This example shows how to search for the strain along [001] under uniaxial stress that brings the density of Sr2TiNbO6 (P4/mmm) to 5.333 g/cm³, within 0.006 g/cm³. Each run is a PBE calculation in VASP. Runs are possible at -2, -1, 0, +1 and +2 %, and at no other settings in between or beyond these.

Starting at 0 %, we obtain 5.322 g/cm³. With the value currently too low, we can use the fact that stretching a crystal usually lowers its density. This points us to -2 %, which gives 5.383 g/cm³. Because the target sits between the results at -2 % and 0 %, we run at -1 % next. The result is 5.353 g/cm³. So no available setting is close enough. The target of 5.333 g/cm³ lies between the results of the neighbouring settings -1 % and 0 %, both outside the tolerance. We report 0 % as the closest, with 5.322 g/cm³, and note that a straight line between the two results reaches the target at about -0.4 %.